**Search over biaxial strain in the (001) plane for a target density of Ni3Si2Ge (Pmm2)**

Target: a density of 6.66 g/cm³ (tolerance 0.01 g/cm³) for Ni3Si2Ge (Pmm2), to be reached by adjusting the biaxial strain in the (001) plane. Method PBE, code VASP 6.6.1. The available settings are -1, 0, +1 and +2 %, and runs at any other setting are not possible.

The first run, at 0 %, gives 6.86 g/cm³.

Stretching a crystal usually lowers its density. With the value too high, +1 % is the next setting, and it yields 6.76 g/cm³.

From the last two runs, a linear estimate gives roughly +2.0 %. The closest setting that can be used is +2 %. It yields 6.66 g/cm³.

This matches the target within tolerance. Three runs in total.